A search of crystals of space group P3m1 that contain antimony for a given maximum zone-centre phonon frequency without LO shift

Goal: a maximum zone-centre phonon frequency without LO shift of 316 cm⁻¹, within 20 cm⁻¹, among 9 crystals of space group P3m1 that contain antimony. Candidates are run singly with PET-OMAD-S in UPET. Earlier calculations give the volume per atom for each candidate:

| candidate | volume per atom (Å³) |
|---|---|
| Al2SbAs | 25.9 |
| B2SbAs | 15.7 |
| In2SbAs | 31.4 |
| GaIn2SbAs2 | 28.4 |
| In6SbAs2P3 | 27.7 |
| AlGa7Sb8 | 28.6 |
| Ga2SbAs | 25.6 |
| Ga2In3SbN6 | 14.5 |
| ZrPbSbN | 23.3 |

Among crystals of space group P3m1 that contain antimony, a larger volume per atom has mostly gone with a lower maximum zone-centre phonon frequency without LO shift in earlier results. The search uses this to choose candidates.

First run: Al2SbAs, giving 344 cm⁻¹. The result is above target. Next is In6SbAs2P3, with a larger volume per atom of 27.7 Å³, giving 314 cm⁻¹. With this result inside the tolerance, this crystal is the answer. The search ends.